Among 10 crystals of three elements, we look for one with a bulk modulus of 181.60 GPa, within 6.00 GPa. The bulk modulus is calculated with MACE-MPA-0+D3(BJ) using MACE, for one candidate after another. The following table shows the formation energy of the candidates, as found in earlier calculations.

| candidate | structure | formation energy (eV/atom) |
|---|---|---|
| ScSbTe3 | P2/m | −0.651 |
| W4MoS10 | Cm | −0.965 |
| ScSiSe3 | R-3 | −1.108 |
| SrTiO3 | cubic perovskite | −3.390 |
| TaNbN2 | Imm2 | −1.117 |
| Mg3SeO6 | R-3 | −2.189 |
| Sc7AlN8 | Fmm2 | −1.873 |
| Al4AsP3 | Amm2 | −0.541 |
| SiGeP2 | Cm | −0.075 |
| Cd4HgTe5 | Cm | −0.304 |

Earlier results for crystals of three elements show that those with a higher formation energy mostly have a lower bulk modulus, and this guides the choice of candidates. First we calculate W4MoS10 and obtain 61.51 GPa. Below the target: a lower formation energy is needed, and Mg3SeO6, at −2.189 eV/atom, gives 140.64 GPa. That is too low, so the next candidate should have a lower formation energy: SrTiO3, at −3.390 eV/atom. It gives 179.88 GPa. This matches the target within the tolerance, so this crystal is the one we were looking for.